## Identifying a crystal with a specified longitudinal speed of sound among crystals that contain aluminium

This section searches 14 crystals that contain aluminium for a longitudinal speed of sound of 6.58 km/s, with a tolerance of 0.20 km/s. The longitudinal speed of sound of each candidate is computed in turn with UPET 0.3.1 at the PET-MAD-S 1.6 level. For all candidates the mean atomic mass is known in advance. The values are:

```
candidate	structure	mean atomic mass (u)
Al2GaIn2Sb5	R3m	96.21
AlRu	CsCl type	64.03
ScAl2GaN4	Pm	28.08
HfAlN2F	P-6m2	50.50
YAl2N3	P-3m1	30.82
AlInCu2W4O16	C2	52.51
AlGaInSb3	I4mm	96.13
Ti2NbAl9	C2/m	35.96
Al3Ga4InSb8	R3m	90.55
AlCuAg	P3m1	66.13
AlGaAsN	Pmm2	46.41
Al6P5N	P31m	27.56
Al5In2Sb4AsP2	Cm	70.60
Al7Ru	Cmmm	36.24
```

Earlier results for crystals that contain aluminium show that those with a higher mean atomic mass mostly have a lower longitudinal speed of sound. This was used to guide the choice.

For the first candidate, Al5In2Sb4AsP2, the result is 4.74 km/s. The value is below the target, and HfAlN2F, with a lower mean atomic mass of 50.50 u, is tried next. It gives 6.19 km/s. A straight line through the last two results puts the target at a mean atomic mass of about 45.09 u. Of the crystals left, AlGaAsN comes nearest, at 46.41 u, and gives 6.23 km/s. The value is under the target. Next is Al7Ru, whose mean atomic mass is lower, at 36.24 u. The result is 6.57 km/s. Since the result agrees with 6.58 km/s, this crystal is the one that was looked for.